Target mean nearest-neighbour distance of Mo2TeSe3 (P3m1): search over the biaxial strain in the (0001) plane

This search seeks the biaxial strain in the (0001) plane for which the mean nearest-neighbour distance of Mo2TeSe3 (P3m1) equals 2.552 Å within 0.001 Å. All runs are PBE+D3(BJ) calculations in the unnamed plane-wave code. Only the settings -1.5, -0.75, 0, +0.75 and +1.5 % are available for calculation.

At 0 %, the first run yields 2.561 Å. The search has so far given a value that is too high. We used the fact that stretching a crystal usually moves its atoms apart to choose the next setting. That setting is −1.5 %. The result is 2.552 Å. The deviation from 2.552 Å is within the tolerance. In total, the search took two runs.